Locating a crystal with a set band gap among crystals that contain zinc

Which of 11 crystals that contain zinc has a band gap of 4.495 eV, within 0.090 eV? Candidates are run in turn with LDA in FLEUR MaX-R8.1. Prior to these calculations, all structures had been relaxed with r2SCAN. Values of mean atomic mass, available for all candidates, are given in the following table.

<table>
<tr><th>candidate</th><th>mean atomic mass (u)</th></tr>
<tr><td>Mg3ZnS4 (C2/m)</td><td>33.3</td></tr>
<tr><td>ZnPtTeSe (P4/mmm)</td><td>116.8</td></tr>
<tr><td>LiZnN (half-Heusler)</td><td>28.8</td></tr>
<tr><td>ZnSiAsP (I2_12_12_1)</td><td>49.8</td></tr>
<tr><td>ZnBeSe2 (Pmc2_1)</td><td>58.1</td></tr>
<tr><td>Zn2CdHgSe2S2 (P3m1)</td><td>83.2</td></tr>
<tr><td>MgZnF4 (I4_1md)</td><td>27.6</td></tr>
<tr><td>CsZnSb (P-6m2)</td><td>106.7</td></tr>
<tr><td>ZnCuTe2 (P3m1)</td><td>96.0</td></tr>
<tr><td>CaZn2Sb2 (P-3m1)</td><td>82.9</td></tr>
<tr><td>ZnInCuSe3 (Cm)</td><td>80.1</td></tr>
</table>

Earlier results for crystals that contain zinc show that those with a higher mean atomic mass mostly have a smaller band gap. This guides the choice of candidates.

The search begins with ZnBeSe2, for which the result is 2.150 eV. Since the result is below target, MgZnF4 is chosen for its lower mean atomic mass of 27.6 u. It gives 4.550 eV. This is the crystal that was looked for, and the search ends.